# Finding the right biaxial strain in the (0001) plane for a target band gap of LiO (P6_3/mmc)

The question here: at what biaxial strain in the (0001) plane does the band gap of LiO (P6_3/mmc) reach 2.85 eV, within 0.01 eV? We answer it with r2SCAN calculations in GPAW 26.7.0. Calculations can be done at -1.5, -0.75, 0, +0.75 and +1.5 % and at no other settings.

We start at 0 % and get 2.82 eV.

That is too low, and one run cannot tell us which way to go, so we try +1.5 % next. It gives 2.87 eV.

Drawing a straight line through the last two results, we expect the target at about +0.90 %. At +0.75 %, the nearest setting we can use, the result is 2.85 eV.

This lands close enough to 2.85 eV, and we stop.

For reference, every run from this section is collected in the following table, from first to last.

| strain (%) | band gap (eV) |
|---|---|
| 0 | 2.82 |
| 1.5 | 2.87 |
| 0.75 | 2.85 |